The task is to find the strain along [111] under uniaxial stress at which MnCoRhGe (F-43m) has a uniaxial stress of -3.31 GPa, to within 0.60 GPa, using calculations with r2SCAN in the unnamed plane-wave code. The calculations in this exercise can only be run at the following settings: -2, -1, +1 and +2 %.

We begin with a run at -2 %, which gives -6.30 GPa. Our current result is too low, and we know that more stretching needs more tensile stress. This tells us which side of the range to search, and the next run, with +1 %, gives 2.62 GPa. If we draw a straight line through the two most recent results, it meets the target near -1.0 %. We therefore run at -1 %, the closest setting we can use, and get -2.97 GPa. This meets the target of -3.31 GPa within the tolerance, and the search is complete.